The search covers 8 films with (11-20) faces and stops at one whose ionisation energy is 5.34 eV, within 0.06 eV. Calculations use PBE+D3(BJ) in GPAW 26.7.0, one candidate per run. Before these calculations, all structures had been relaxed with PBEsol.

Values of the band gap, known from earlier calculations, are available for every candidate:

```
candidate        crystal structure             film  band gap (eV)
BiP(11-20)                     R3m           10.2 Å          0.331
Cd2SeS(11-20)                 P3m1            8.4 Å          1.811
AlInAsP(11-20)                 R3m            4.1 Å          1.947
Ga3SbAsP(11-20)               P3m1            8.1 Å          0.920
GaAlP2(11-20)                 P3m1            7.7 Å          1.841
CdZnS2(11-20)                 P3m1            7.9 Å          2.203
Al2TeC(11-20)                  R3m            9.1 Å          0.462
SiGe2Sn(11-20)                 R3m  4.1 Å, H-capped          1.981
```

Among films with (11-20) faces, a larger band gap mostly goes with a higher ionisation energy, according to earlier results. This guides the choice of candidates.

Calculation of CdZnS2(11-20) comes first and gives 6.12 eV.

The result is too high, so the next candidate has a smaller band gap: Ga3SbAsP(11-20), with 0.920 eV. It gives 4.76 eV.

The result lies below the target. Next is Cd2SeS(11-20), whose band gap of 1.811 eV is larger, and the calculation gives 6.00 eV.

Result of the search: no match. Over three runs, the computed values together with the search rule have placed the expected band gap between 0.920 eV and 1.811 eV, and no untried candidate is in that range. The closest value obtained is 4.76 eV for Ga3SbAsP(11-20).